### LiCl (rock salt): the share of Cl replaced by Br needed for a wanted longitudinal speed of sound

Question: what share of Cl replaced by Br gives LiCl (rock salt) a longitudinal speed of sound of 4.9 km/s, within 0.1 km/s? The runs below use PBEsol as implemented in VASP. The settings I can compute are limited to 0, 25, 50, 75 and 100 %.

I start at 50 % and obtain 4.5 km/s. The value falls short of the target. With only one run I cannot tell which way to go, so I try 100 %, which gives 3.9 km/s. A linear estimate from the two latest runs gives about 17 %. The closest setting I can use is 25 %. It gives 4.9 km/s. It matches the target of 4.9 km/s within the tolerance. Search complete.